Goal: a lattice parameter c of 6.7946 Å for Zr9Pd11 (I4/m), within 0.0100 Å, by tuning the pressure. Calculations: r2SCAN in VASP. My runs have to be done at one of 0, 4, 8 and 16 GPa.

At 0 GPa the result is 6.8170 Å. So far the result is too high. I know that pressure usually shortens the lattice parameters, so the next setting to try was 8 GPa. It gave 6.7195 Å.

Target bracketed by 0 GPa and 8 GPa. Next run at 4 GPa, in between: 6.7637 Å. End of search, no setting found. The results for the neighbouring settings 0 GPa and 4 GPa bracket 6.7946 Å, yet both miss the tolerance. Best is 0 GPa, giving 6.8170 Å. By linear interpolation the target would sit near 1.7 GPa.